## Finding a crystal with a specified shear modulus among crystals of space group P-3m1 that contain nickel

The search is for a crystal among 10 crystals of space group P-3m1 that contain nickel whose shear modulus is 31.9 GPa within 2.0 GPa. Calculations with PBEsol in the unnamed code are done for one candidate at a time.

Values of formation energy known from earlier calculations are listed below for each candidate:

```
candidate  formation energy (eV/atom)
Ni5CuSn6                       -0.266
Al3Ni2Rh                       -0.773
GaNi9Ge2                       -0.335
Ti3Ni2                         -0.138
Ga2Ni9Ge                       -0.325
Ni2SnBi                        -0.172
ZnNiSn2                        -0.189
ZnNiPb2                         0.062
NiAgSn2                        -0.159
NiPdSn2                        -0.424
```

The choice was guided by a trend seen in earlier results for crystals of space group P-3m1 that contain nickel: a higher formation energy mostly comes with a lower shear modulus.

1. Starting with GaNi9Ge2, a value of 97.1 GPa is found.
2. Too high a value is obtained, so the search moves to a higher formation energy. Ti3Ni2, at -0.138 eV/atom, gives 33.0 GPa.

The result lies within tolerance, so this is the crystal being searched for.